The aim is to determine at which pressure the change in volume per atom of CoRuSi4 (R-3m) reaches -1.07 %, within 0.20 %. This is addressed with calculations at the PBEsol level in VASP. Calculations are available only at 1.5, 3, 4.5 and 6 GPa.

A first calculation at 1.5 GPa yields -0.78 %. A value that is too high at the very edge of the range leaves only one direction open. Accordingly, 4.5 GPa is tried next, with a result of -2.26 %. The target lies between the results at 1.5 GPa and 4.5 GPa, so the next run is made at 3 GPa, between the two. It gives -1.54 %. Although -1.07 % lies between the results for 1.5 GPa and 3 GPa, which are adjacent among the available settings, both results lie outside the tolerance. The best available setting is therefore 1.5 GPa, with -0.78 %. Linear interpolation between the two gives approximately 2.1 GPa as the point where the target would be met.